We are looking for a crystal with an effective electron mass of 0.39 mₑ, within 0.02 mₑ, among 12 crystals that contain tellurium. The effective electron mass of each candidate is calculated with HSE06 in VASP 6.6.1, one by one. The crystal structures were relaxed beforehand with r2SCAN, a different method from the one used for these values.

We can start from earlier results, which give the following values of band gap for the candidates.

```
candidate   structure  band gap (eV)
Zn3Te2Se         Imm2            2.1
Pb8Te4SeS3       R-3m            1.0
SrCa2Te3        P-3m1            2.4
Pb2TeO5          C2/m            2.7
Al2TeC          I-42d            1.4
Pb4TeSO10          Cm            2.9
SrMgTe2          R-3m            2.5
Ga2TeSeS           Cc            2.8
CdCu2GeTe4        I-4            0.5
Ge8Te4SeS3       R-3m            0.5
Mg3Hg2Te5       I-4m2            1.4
MgCu2GeTe4        I-4            0.7
```

Among crystals that contain tellurium, a larger band gap has mostly gone together with a larger effective electron mass in earlier results. That helps decide which candidate to try.

The first candidate is Pb4TeSO10, with an effective electron mass of 0.54 mₑ.

The value lies above the target. A crystal with a smaller band gap should help, so SrCa2Te3 (2.4 eV) is next, giving 0.34 mₑ.

A linear estimate from the last two results points to a band gap near 2.5 eV. Of those still untested, SrMgTe2 is closest at 2.5 eV, and it comes out at 0.32 mₑ.

So SrMgTe2 went the wrong way. The rule of thumb does not always hold, and the band gap is only part of the picture. Since the value falls short, we look for a larger band gap and choose Ga2TeSeS, with 2.8 eV. Its result is 0.39 mₑ.

This crystal fits the target of 0.39 mₑ, and the search ends here.